Setting the share of S replaced by Se to match a wanted density for HgS (zinc blende)

At what share of S replaced by Se does HgS (zinc blende) reach a density of 7.25 g/cm³, to within 0.02 g/cm³? To find out, we run SevenNet-0 calculations in SevenNet 0.13.0 at several settings. Calculations are possible at 0, 25, 50, 75 and 100 %, and at no other settings.

The first run, at 75 %, gives 7.44 g/cm³. We are above the target, but one run does not give us a slope. At 100 %, the next run gives 7.52 g/cm³. Drawing a straight line through the last two points puts the target near 16 %. We run at 25 %, the closest setting we can use, and get 7.24 g/cm³. That is close enough to 7.25 g/cm³, and the search ends after three runs.